## Candidates from films that contain arsenic with a required electron affinity

The question here is which of 11 films that contain arsenic has an electron affinity of 4.553 eV, within 0.030 eV. The electron affinity is calculated one candidate at a time with LDA in VASP 6.6.1. These calculations start from structures that had previously been relaxed with PBEsol.

Earlier calculations provide the band gap for every candidate, as summarised below.

```
candidate         crystal structure                     film  band gap (eV)
AlIn2As3(010)                  Imm2                    6.3 Å           0.35
Na3AsS4(001)                  I-43m                   17.5 Å           1.49
Al5Sb3As2(11-20)                  –  11 Å, As at the surface           1.22
Al2In3As5(100)                 Imm2                    4.2 Å           1.56
LiAsSe2(110)                   C2/m                   10.8 Å           0.47
Al4GaAs5(100)                  Imm2                    6.0 Å           0.22
In3As2P(110)                      –   13 Å, P at the surface           0.49
GaAlAs2(11-20)                 P3m1                   16.0 Å           1.02
CdGeAs2(110)                  I-42d                    8.4 Å           0.51
AlInSbAs(11-20)                 R3m                    8.6 Å           0.85
In3SbAs2(110)                     –  13 Å, Sb at the surface           0.24
```

For films that contain arsenic, previous results indicate that the electron affinity is mostly smaller where the band gap is larger. This trend is used to choose candidates.

The search begins with Al5Sb3As2(11-20). Its calculated electron affinity is 4.205 eV. The result lies below the target. We therefore move to a smaller band gap and calculate AlInSbAs(11-20) (0.85 eV), which yields 4.275 eV. To bring the value up, we go to a smaller band gap. The candidate LiAsSe2(110), at 0.47 eV, gives 4.828 eV. A straight line through the last two results places the target at a band gap of about 0.66 eV. The closest remaining candidate is CdGeAs2(110) (0.51 eV), which gives 4.652 eV. The search ends here without a match. Based on the results so far and the rule that guided the search, the wanted crystal should have a band gap between 0.51 eV and 0.85 eV, but none of the untried candidates falls in that range. The closest result came from CdGeAs2(110), at 4.652 eV.